Picking one of the crystals of space group P1 that contain oxygen by its band gap

We have 11 crystals of space group P1 that contain oxygen. We want one with a band gap of 3.886 eV, give or take 0.100 eV. Each candidate is calculated in turn with PBEsol in VASP 6.6.1.

The mean nearest-neighbour distance of every candidate is known from earlier calculations. Here they are.

| candidate | mean nearest-neighbour distance (Å) |
|---|---|
| ScGaSiGeO7 | 1.750 |
| Al4In2WO12 | 1.882 |
| Mg6Zn4CdHgO12 | 1.987 |
| TiO2 | 1.811 |
| K2Li8NbSbO10 | 1.990 |
| Na2Ga2Si3GeO12 | 1.749 |
| SiGeC2O8 | 1.456 |
| MgZn2SnO4 | 1.992 |
| La8Se7SO4 | 2.624 |
| LuScSiGeO7 | 1.766 |
| TeH2O3 | 1.251 |

Earlier results for crystals of space group P1 that contain oxygen show a trend. Those with a larger mean nearest-neighbour distance mostly have a smaller band gap. We use this to guide the choice.

We start with SiGeC2O8. The result is 4.744 eV. Too high. The next choice is Na2Ga2Si3GeO12, whose mean nearest-neighbour distance is larger, at 1.749 Å. Its result is 3.892 eV. This crystal is the one sought. The search took two runs.